For NaN3 (R-3m), we seek the pressure giving a band gap of 3.290 eV, with a tolerance of 0.030 eV, from PBEsol calculations carried out in SIESTA. Calculations are available only at 0, 3, 6 and 9 GPa.

The first run, at 0 GPa, gives 3.791 eV. The first run sat at the edge of the available settings and exceeded the target. The search therefore moved inward to 6 GPa, where the result was 3.449 eV. A straight line through the last two runs reaches the target at about 8.8 GPa. The nearest available setting, 9 GPa, gives 3.282 eV. This value falls within the tolerance, and no further runs are needed.